### The volume per atom of crystals that contain zinc and the choice of a candidate

Among 15 crystals that contain zinc, one with a volume per atom of 13.989 Å³ to within 0.400 Å³ is sought. Each candidate in turn is calculated with SevenNet-l3i5 in SevenNet. The search can draw on the mean atomic mass of each candidate, already known and given in the table below.

```json
[
  {"candidate": "MgZn3S4 (P3m1)", "mean atomic mass (u)": 43.6},
  {"candidate": "Hf2ZnO5 (Cmcm)", "mean atomic mass (u)": 62.8},
  {"candidate": "Zn6TeSe2S3 (P4/mmm)", "mean atomic mass (u)": 64.5},
  {"candidate": "Zn4GaCuO6 (P2/m)", "mean atomic mass (u)": 40.9},
  {"candidate": "Zn4Se3S (P4/mmm)", "mean atomic mass (u)": 66.3},
  {"candidate": "BaZn4Si3 (P4/mmm)", "mean atomic mass (u)": 60.4},
  {"candidate": "MgZn4O5 (Cm)", "mean atomic mass (u)": 36.6},
  {"candidate": "TiZnCS (R3m)", "mean atomic mass (u)": 39.3},
  {"candidate": "MgZn5O6 (P3m1)", "mean atomic mass (u)": 37.3},
  {"candidate": "Ba3MgZn2B3O9F3 (R3)", "mean atomic mass (u)": 38.1},
  {"candidate": "Zn3BeTeS3 (R3m)", "mean atomic mass (u)": 53.6},
  {"candidate": "SrNdTaZnO6 (F-43m)", "mean atomic mass (u)": 57.4},
  {"candidate": "Zn2TeSe (P3m1)", "mean atomic mass (u)": 84.3},
  {"candidate": "MgZn5O6 (P-4m2)", "mean atomic mass (u)": 37.3},
  {"candidate": "MgZnGeSnO6 (R3)", "mean atomic mass (u)": 37.7}
]
```

Earlier results for crystals that contain zinc show that those with a higher mean atomic mass mostly have a larger volume per atom. This relation guides the choice among the candidates.

For MgZn5O6 (P3m1), the first candidate, the calculated volume per atom is 12.383 Å³. Since the value is too low, MgZn3S4 is chosen next for its higher mean atomic mass of 43.6 u. It yields 20.943 Å³. A linear estimate from the last two results places the target near a mean atomic mass of 38.5 u. The closest remaining candidate is Ba3MgZn2B3O9F3, at 38.1 u, which yields 14.168 Å³. The result agrees with 13.989 Å³ within the tolerance, which identifies this crystal as the one sought.